Volume per atom needed for a given pressure in PbO (zinc blende)

This entry records a search for the volume per atom at which PbO (zinc blende) attains a pressure of -3.4 GPa to within 0.3 GPa, using r2SCAN in VASP. For this question the available runs cover 21.266, 21.924, 22.581 and 23.239 Å³ only.

A first calculation at 22.581 Å³ returns -1.7 GPa. Given that a smaller volume means a higher pressure, a result that is too high calls for a move toward 23.239 Å³. The run there gives -3.4 GPa. The value is close enough to the target of -3.4 GPa, which ends the search after two runs.